**Search over biaxial strain in the (0001) plane for the target volume per atom of MgCdPI (P3m1)**

The goal is the biaxial strain in the (0001) plane that brings the volume per atom of MgCdPI (P3m1) to 30.057 Å³, with a tolerance of 0.040 Å³. The runs use PBE+D3(BJ) in the unnamed plane-wave code. For this question, the workflow performs runs at -1, -0.5, 0, +0.5 and +1 % and at no intermediate setting.

The first run, at 0 %, gives 30.508 Å³. The value so far is too high. Since stretching a crystal usually gives it more volume, the search moves to -1 %, which gives 30.060 Å³. That is within the tolerance, which ends the search after two runs.